For CaSiO3 (cubic perovskite), the task is to find the strain along [001] under uniaxial stress at which the minimum direct gap equals 5.29 eV to within 0.01 eV. The runs below are WC calculations done in ABINIT. Keep in mind that the settings are fixed in advance. Only -4.5, -3, -1.5 and 0 % can be used.

A first calculation at -3 % yields 5.20 eV. We are below the target, but one run cannot tell us the direction. A second run at -1.5 % gives 5.11 eV. A linear estimate from the last two runs puts the target near -4.5 %. The nearest setting we can use is -4.5 %. It gives 5.29 eV. This meets the tolerance, and the search finishes.